## Candidates from films that contain nitrogen for a given electron affinity

Goal: among 10 films that contain nitrogen, find one with an electron affinity of 3.171 eV (tolerance 0.100 eV). Each candidate is calculated separately in CP2K 2026.2 at the PBE level. All calculations start from structures relaxed with PBEsol. Known band gap values for the candidates, from earlier calculations:

| candidate | crystal structure | film | band gap (eV) |
|---|---|---|---|
| Ge2N2O(010) | Cc | 10.8 Å | 1.898 |
| NaLiH4N2(010) | Fdd2 | 6.3 Å | 2.260 |
| B2PN(11-20) | P3m1 | 8.6 Å | 0.839 |
| Sc3InN4(11-20) | R-3m | 6.4 Å | 0.999 |
| Y2ScGaN4(11-20) | R3m | 6.6 Å | 1.374 |
| NaSi2N3(110) | Cmc2_1 | 4.8 Å | 2.842 |
| ScInPN(11-20) | R3m | 5.6 Å | 0.995 |
| Ge2SiN4(010) | P2_1/m | 4.5 Å | 0.563 |
| Sc3In2N5(010) | Immm | 4.6 Å | 1.154 |
| Ga2AsN(11-20) | R3m | 7.2 Å | 0.532 |

Earlier results for films that contain nitrogen show that those with a larger band gap mostly have a smaller electron affinity. This guides the choice.

First candidate: Ge2SiN4(010), with an electron affinity of 5.458 eV. Since the value is too high, a crystal with a larger band gap is chosen next. This is Ge2N2O(010), with 1.898 eV, and it gives 4.799 eV. The result is above target. Next comes NaSi2N3(110), whose band gap is larger at 2.842 eV, and it gives 1.353 eV. On a linear estimate, the required band gap is about 2.344 eV. The nearest remaining crystal, NaLiH4N2(010) with 2.260 eV, gives 1.495 eV. Search ends without a match. From the results so far and the rule guiding the search, the wanted crystal should have a band gap between 1.898 eV and 2.260 eV, but none of the untried candidates falls in that range. Closest result: Ge2N2O(010), with 4.799 eV. Total: four runs.